Among 12 crystals of three elements, which reaches an effective hole mass of 0.49 mₑ to within 0.07 mₑ? VASP calculations with r2SCAN, one candidate at a time, will tell. Structures were relaxed beforehand with PBE. The band gap of each candidate is known from earlier calculations:

| candidate | structure | band gap (eV) |
|---|---|---|
| ScAlN2 | P-4m2 | 2.6 |
| BiSbSe3 | C2 | 1.0 |
| Zn3CdO4 | P-43m | 0.7 |
| Al4N3F3 | C2 | 3.5 |
| Ba2TeO | R-3m | 1.4 |
| CrGaO3 | R3c | 2.4 |
| LiNbO3 | R3c | 3.9 |
| B2PN | R3m | 0.5 |
| YNbO4 | P-4m2 | 2.1 |
| Al4As3P | R3m | 1.8 |
| MgGeO2 | C2/m | 2.7 |
| ScInN2 | P4/nmm | 0.9 |

The band gap serves as a guide here, since earlier results for crystals of three elements show that a larger band gap mostly comes with a larger effective hole mass.

1. Zn3CdO4 comes first and gives 0.38 mₑ.
2. The value falls short of the target, so the next candidate has a larger band gap. BiSbSe3, at 1.0 eV, gives 0.63 mₑ.
3. The linear estimate is a band gap of about 0.8 eV. Of the remaining candidates, ScInN2 comes closest with 0.9 eV, and it gives 0.52 mₑ.

This is the crystal that was looked for. Total: three runs.